**Exercise: the density of states near the Fermi level of InCu2Sb (P-6m2) as a function of the thickness of a film with (11-20) faces**

The task in this exercise is to find the thickness of a film with (11-20) faces that brings the density of states near the Fermi level of InCu2Sb (P-6m2) to 0.407 states/eV per atom, to within 0.009 states/eV per atom, using r2SCAN+rVV10 as implemented in the unnamed code. Calculations are available only at the following settings: 6.3, 8.4, 10.5 and 12.6 Å.

We begin at 8.4 Å and obtain 0.479 states/eV per atom.

This is too high. With one point we cannot tell which way to go, so a second run is made at 10.5 Å. It gives 0.403 states/eV per atom.

This is within the tolerance, so the search ends.